This section looks at the in-plane stress of Ag2Se (P2_12_12_1). We look for the biaxial strain in the (001) plane where it equals -0.7 GPa, within 0.1 GPa. All runs use r2SCAN in VASP. The runs are limited to -1.5, -0.75, +0.75 and +1.5 %.

The first run is at -0.75 %. It gives -0.4 GPa.
The value so far is too high. We know that more stretching needs more tensile stress. So the next run used -1.5 %. It gave -0.8 GPa.
This result is within the tolerance. The search took two runs in total.